## Target bulk modulus among crystals that contain gallium

The question is which of 12 crystals that contain gallium has a bulk modulus of 85.26 GPa, within 5.00 GPa. The bulk modulus is calculated for one candidate at a time with PET-OMAD-S in UPET.

From earlier calculations, the following values of formation energy are available for the candidates:

| candidate | formation energy (eV/atom) |
|---|---|
| SrGa2Ag3 (P6/mmm) | −0.272 |
| AlGa2InAs2N2 (Cm) | −0.248 |
| Al2Ga3BP6 (Cm) | −0.387 |
| GaAs (Pa-3) | −0.193 |
| Al2Ga2InSb5 (Cm) | −0.105 |
| Li2GaPt (F-43m) | −0.639 |
| YSc2Ga3N6 (C2/m) | −0.954 |
| ScGaN2 (Cm) | −1.152 |
| Ga2HgTe4 (I-42m) | −0.254 |
| ScAl4GaN6 (P3m1) | −1.347 |
| Al2Ga3InP6 (P3m1) | −0.403 |
| Ga3InP4 (P-4m2) | −0.337 |

The candidates were chosen with the help of a trend seen in earlier results for crystals that contain gallium: where the formation energy is higher, the bulk modulus is mostly lower.

1. A first calculation for Al2Ga2InSb5 yields 47.87 GPa.
2. The result is below the target. Al2Ga3InP6, whose formation energy is lower (−0.403 eV/atom), is calculated next, and 76.63 GPa is obtained.
3. The value lies below the target, and a candidate with a lower formation energy is taken: Li2GaPt (−0.639 eV/atom), which gives 87.02 GPa.

Since the result lies within the tolerance of the target, the search among the crystals is ended here, after three runs.